The question considered is which share of Bi replaced by Y brings the lattice parameter a of BiCl3 (ReO3 type) to 5.37 Å, with a tolerance of 0.01 Å. It is answered by r2SCAN calculations in VASP 6.6.1. Calculations are available only at the following settings: 0, 25, 50, 75 and 100 %.

The run at 0 %, the first of the series, gives 5.39 Å. A value that is too high at the outermost setting leaves only one direction open. This was the outcome of the first run, and the search continued with 50 %, which gave 5.33 Å. On a straight line through the last two results, the target lies at approximately 17 %. At 25 %, the closest available setting, the value is 5.36 Å. This is within the tolerance, and the search ends here.